Matching a wanted density within crystals that contain cobalt: a computational search

This search covers 11 crystals that contain cobalt and targets a density of 6.23 g/cm³ within 0.20 g/cm³. The density is calculated for each candidate in turn, with PBEsol in VASP.

For all candidates, the mean atomic mass is known in advance:

```
candidate           mean atomic mass (u)
AlCo3 (P-6m2)                      50.95
TiCo4Ge (P-6m2)                    59.37
CoNiSi2 (Pmc2_1)                   43.45
FeCoSi4 (R-3m)                     37.85
CoPdW8Si2 (P422)                  141.02
Fe2CoNi (I4/mmm)                   57.33
CoRuB2 (P2_1/m)                    45.41
CoPtSi2 (P2_1)                     77.55
Fe2Co2Ni3Pt (I4mm)                 75.09
Co2Ru (I4/mcm)                     72.98
Ti3Co4Cu (R-3m)                    55.36
```

We are guided by a trend from earlier results for crystals that contain cobalt: a higher mean atomic mass mostly comes with a higher density. The first candidate is Ti3Co4Cu, with a density of 7.69 g/cm³. To bring the value down, the search moves to a lower mean atomic mass and takes CoNiSi2 (43.45 u), which gives 6.23 g/cm³. That matches the target of 6.23 g/cm³, so this is the crystal sought.